Target: an effective hole mass of 0.28 mₑ, give or take 0.05 mₑ. Candidates: 14 crystals of space group I-42d. Method: PBE in GPAW, one crystal per run.

Here is the band gap of each candidate, known from earlier calculations:

<table>
<tr><th>candidate</th><th>band gap (eV)</th></tr>
<tr><td>AgBS2</td><td>2.04</td></tr>
<tr><td>CdSiAs2</td><td>0.39</td></tr>
<tr><td>ZnGeP2</td><td>1.14</td></tr>
<tr><td>TiSn2N4</td><td>1.29</td></tr>
<tr><td>LiInS2</td><td>2.16</td></tr>
<tr><td>LiGaS2</td><td>2.84</td></tr>
<tr><td>LiBS2</td><td>2.52</td></tr>
<tr><td>AlAgTe2</td><td>1.04</td></tr>
<tr><td>CuBS2</td><td>1.74</td></tr>
<tr><td>CdGeP2</td><td>0.62</td></tr>
<tr><td>CdSiP2</td><td>1.42</td></tr>
<tr><td>ZnSiAs2</td><td>0.88</td></tr>
<tr><td>LiAlS2</td><td>3.62</td></tr>
<tr><td>ScCuS2</td><td>1.16</td></tr>
</table>

For crystals of space group I-42d, earlier results point one way: a larger band gap mostly comes with a larger effective hole mass. The choice of candidate follows this.

The first crystal calculated is CuBS2. Result: 0.69 mₑ. Above target. Next is ZnSiAs2, with a smaller band gap of 0.88 eV. Result: 0.13 mₑ. Linear estimate from the last two results: a band gap of about 1.11 eV. The closest remaining candidate is ZnGeP2 (1.14 eV). Result: 0.18 mₑ. The last two results, on a straight line, point to a band gap of about 1.66 eV. CdSiP2 is closest with 1.42 eV and gives 0.26 mₑ. This is the crystal that was sought, with a value matching 0.28 mₑ.